Working out the biaxial strain in the (001) plane needed for a given mean nearest-neighbour distance in ZnPbP2 (I-42d)

We used UPET 0.3.1 with PET-OMat-S+D3(BJ) to work out which biaxial strain in the (001) plane gave ZnPbP2 (I-42d) a mean nearest-neighbour distance of 2.434 Å, allowing 0.001 Å either way. Only the settings 0, +1, +2 and +3 % are admissible for the calculations.

At 0 %, the starting point, the calculation gave 2.426 Å.

Since stretching a crystal usually moves its atoms apart, and our value was too low, we went to +2 % next. It came out at 2.441 Å.

Joining the last two results with a straight line pointed to about +1.1 % for the target. The run at +1 %, the nearest available setting, gave 2.434 Å.

That landed within the tolerance, which ended the search.